How I picked one of the crystals that contain tungsten for its basal-plane thermal expansion coefficient at 300 K

I wanted to find, among 9 crystals that contain tungsten, one with a basal-plane thermal expansion coefficient at 300 K of 4.5 ×10⁻⁶/K give or take 0.2 ×10⁻⁶/K. Each candidate was calculated in turn with PBEsol in VASP 6.6.1.

The table below lists the bulk modulus of every candidate, as known from earlier calculations.

| candidate | bulk modulus (GPa) |
|---|---|
| WMo3 (P4/mmm) | 295 |
| WMo2 (I4/mmm) | 296 |
| WMo (P4/nmm) | 304 |
| WP (WC type) | 259 |
| WSi (WC type) | 232 |
| Al5W (P6_322) | 133 |
| Ba2CaWO6 (I4/m) | 123 |
| ZrWC2 (P-6m2) | 308 |
| NbWSi4 (P4/mmm) | 207 |

Earlier results for crystals that contain tungsten suggest that the basal-plane thermal expansion coefficient at 300 K is mostly smaller when the bulk modulus is higher. That guided my choice.

The first run, on WP, gives 5.0 ×10⁻⁶/K. Since the value is too high, the next choice is WMo3, whose bulk modulus is higher at 295 GPa. The result is 5.1 ×10⁻⁶/K. That result for WMo3 goes against the trend, so the bulk modulus alone doesn't decide it. I continued from this point. Since the value is too high, the next choice is WMo, whose bulk modulus is higher at 304 GPa. The result is 4.9 ×10⁻⁶/K. With the value too high, the next candidate is ZrWC2, with a higher bulk modulus (308 GPa). It yields 4.5 ×10⁻⁶/K. So this crystal is the answer, after four runs.